Among 10 crystals that contain sodium, we look for one with a heat capacity at 300 K of 25.94 J/(K·mol of atoms) within 0.10 J/(K·mol of atoms). PET-OMAD-S calculations in UPET handle one candidate after the other. The table below shows the mean nearest-neighbour distance of each candidate, as found in earlier calculations.

| candidate | mean nearest-neighbour distance (Å) |
|---|---|
| NaMgSb (P4/nmm) | 2.9760 |
| KNa3I4 (Pm-3m) | 3.2979 |
| NaYS2 (R-3m) | 2.7656 |
| Na2Se (antifluorite) | 2.9370 |
| NaScO2 (R-3m) | 2.1991 |
| NaAlSi (P4/nmm) | 2.7449 |
| KNa3F4 (Pm-3m) | 2.4404 |
| Na4HF3 (Pm-3m) | 2.3363 |
| KNa3Cl4 (Pm-3m) | 2.9091 |
| KNa3Br4 (Pm-3m) | 3.0652 |

For crystals that contain sodium, earlier results link a larger mean nearest-neighbour distance to a higher heat capacity at 300 K in most cases, and the choice of the next candidate follows this trend. The search begins with NaScO2, which gives 20.59 J/(K·mol of atoms). Since the value is too low, we move to a larger mean nearest-neighbour distance and calculate KNa3I4 (3.2979 Å), which yields 26.03 J/(K·mol of atoms). This crystal reaches the target of 25.94 J/(K·mol of atoms) within the tolerance, and the search stops.